A series of PET-OMAD-S calculations in UPET 0.3.1 was undertaken to establish the share of P replaced by N at which the bulk modulus of BP (zinc blende) lies within 10.0 GPa of 196.2 GPa. The runs are restricted to 0, 33.3, 66.7 and 100 %, and no other settings are available.

The initial run was made at 66.7 % and produced 264.4 GPa.

The value exceeds the target, but from one run it cannot be told which way to go. A second calculation at 33.3 % was carried out for this reason and yielded 201.6 GPa. This value agrees with the target of 196.2 GPa within the tolerance, and the search ends here.